The Debye temperature of crystals of space group P4/mmm and the search for a wanted value

Which of 8 crystals of space group P4/mmm has a Debye temperature of 467 K, within 10 K? To answer this, SevenNet-l3i5 calculations are run in SevenNet 0.13.0 on one candidate after another. Earlier calculations give the mean nearest-neighbour distance for each candidate, as shown in the following table.

```json
[
  {"candidate": "ZrVC2", "mean nearest-neighbour distance (Å)": 2.2294},
  {"candidate": "La3Al2RuO9", "mean nearest-neighbour distance (Å)": 2.0730},
  {"candidate": "Ca2TiNbO6", "mean nearest-neighbour distance (Å)": 2.1147},
  {"candidate": "NbCo2Rh", "mean nearest-neighbour distance (Å)": 2.6216},
  {"candidate": "TiNbRu2", "mean nearest-neighbour distance (Å)": 2.6898},
  {"candidate": "MgCdO2", "mean nearest-neighbour distance (Å)": 2.2888},
  {"candidate": "LaScAl2O6", "mean nearest-neighbour distance (Å)": 2.0126},
  {"candidate": "Sn2TeS", "mean nearest-neighbour distance (Å)": 3.0593}
]
```

The choice was guided by a trend seen in earlier results for crystals of space group P4/mmm, namely that a larger mean nearest-neighbour distance mostly comes with a lower Debye temperature.

1. The first calculation is made for ZrVC2 and gives 739 K.
2. This is too high, so a crystal with a larger mean nearest-neighbour distance is tried next: TiNbRu2, whose mean nearest-neighbour distance is 2.6898 Å. It gives 296 K.
3. The last two results define a straight line that reaches the target at a mean nearest-neighbour distance of about 2.5121 Å. Of the candidates not yet calculated, NbCo2Rh (2.6216 Å) is closest, and its result is 336 K.
4. By a linear estimate from the last two runs, the target lies at a mean nearest-neighbour distance of about 2.3982 Å. The calculation for the nearest remaining candidate, MgCdO2 with 2.2888 Å, gives 468 K.

With this result the search is complete: this crystal is the one that was looked for, and it took four runs to find it.